### SiGe2SnO8 (Pmmm): strain along [010] under uniaxial stress for a specified band gap

Goal: a band gap of 1.07 eV for SiGe2SnO8 (Pmmm), within 0.01 eV, set by strain along [010] under uniaxial stress. All runs are PBE calculations in VASP 6.6.1. Only the following settings are available for runs: -2, -1, 0, +1 and +2 %.

The first run, at +1 %, gives 1.13 eV. This is too high, and one run does not show which direction lowers it. A second run at −1 % gives 1.24 eV. A straight line through the last two runs reaches the target near +2.1 %. The nearest available setting, +2 %, gives 1.07 eV. The result lies within the tolerance, and no further runs are needed.